The mean nearest-neighbour distance of TiPbN2 (P4/nmm) is to be brought to 2.033 Å, within 0.002 Å, by choosing the biaxial strain in the (100) plane. The calculations use Quantum ESPRESSO with PBEsol. Calculations can be done at -3.6, -2.4, -1.2 and 0 % and at no other setting.

The first value, obtained at −3.6 %, is 2.002 Å.
It is known that stretching a crystal usually moves its atoms apart. With the current value too low, the search continues at −2.4 %, which yields 2.017 Å.
The last two runs, joined by a straight line, point to about −1.1 %. At −1.2 %, the nearest setting available, the result is 2.032 Å.
With this value the target of 2.033 Å is met, and no further run is needed.